Tuning the minimum direct gap of ScTaO4 (Cmc2_1) by strain along [100] under uniaxial stress

For ScTaO4 (Cmc2_1), the strain along [100] under uniaxial stress is varied until the minimum direct gap is within 0.006 eV of 4.182 eV. The runs use r2SCAN in GPAW 26.7.0. The available settings are limited to -1.2, 0, +1.2 and +2.4 %.

Starting at +1.2 %, the result is 4.167 eV.

Since the result is too low and the direction of change is unknown from one point, a run at 0 % is added. It yields 4.115 eV.

Reversing direction, the next run is at +2.4 % and yields 4.181 eV.

The value falls inside the tolerance, which ends the search.